Target: volume per atom of Ag2AuSn (P3m1) at 19.474 Å³ ± 0.020 Å³. Variable: biaxial strain in the (0001) plane. Method vdW-DF-cx, program SIESTA. Runs are available only at 0, +0.5, +1 and +1.5 %.

Run 1, at 0 %: 19.279 Å³. +0.5 % was chosen next because stretching a crystal usually gives it more volume and the value so far is too low. It gives 19.360 Å³. A line through the last two results gives about +1.20 %. Nearest setting is +1 %, result 19.434 Å³. Estimate by straight line: +1.27 %. Next run at +1.5 %: 19.526 Å³. Between +1 % and +1.5 %, which are neighbours among the available settings, the result passes 19.474 Å³, but neither run is within tolerance. Best available: +1 %, 19.434 Å³. Estimated crossing by linear interpolation: about +1.22 %.